# Search over the pressure for a target change in volume per atom of AlBP2 (P-3m1)

To locate the pressure giving a change in volume per atom of -11.630 % (within 0.200 %) for AlBP2 (P-3m1), a series of PBE+D3(BJ) calculations was run in GPAW 26.7.0. The grid of settings comprised 2, 4, 6 and 8 GPa only.

The initial setting was 6 GPa, giving -10.129 %.
A second run was needed to determine the direction, because the value was too high. At 2 GPa it gave -6.938 %.
According to a linear estimate based on the last two runs, the target lay at about 7.9 GPa. The next run was therefore made at 8 GPa, giving -11.514 %.
With this result inside the tolerance, the search ended.